Which of 10 crystals that contain phosphorus has a minimum direct gap of 1.090 eV, within 0.070 eV? This was determined by calculating the minimum direct gap of one candidate at a time in the unnamed plane-wave code with r2SCAN+rVV10. The structures used were not relaxed with the present method but had been relaxed earlier with r2SCAN.

The following table lists the mean atomic mass of the candidates, which is known beforehand.

```
candidate   structure  mean atomic mass (u)
AlInP2            R3m                  50.9
Al2Ga3P5          R3m                  41.8
In6As5P            Cm                  91.2
AlGa4P5           R3m                  46.1
GaIn3P4            Cm                  67.3
LaMnPO         P4/nmm                  60.2
Al5As2P2N         R3m                  36.1
Bi4PIO4          C2/m                 105.8
Al2Ga2AsP3         Cm                  45.2
Y4PIO4           C2/m                  57.7
```

For crystals that contain phosphorus, earlier results show that a higher mean atomic mass mostly goes with a smaller minimum direct gap. This was used to guide the choice.

1. Starting with Bi4PIO4, a value of 0.722 eV is found.
2. The value is too low. A candidate with a lower mean atomic mass, In6As5P at 91.2 u, was calculated next and yields 0.194 eV.
3. The rule of thumb fails for In6As5P, whose result is further from the target. This shows that mean atomic mass is not the whole story, and the search continues. As the result is below the target, GaIn3P4 was chosen next for its lower mean atomic mass (67.3 u). This gives 1.069 eV.

The result lies within tolerance, so this is the crystal being searched for.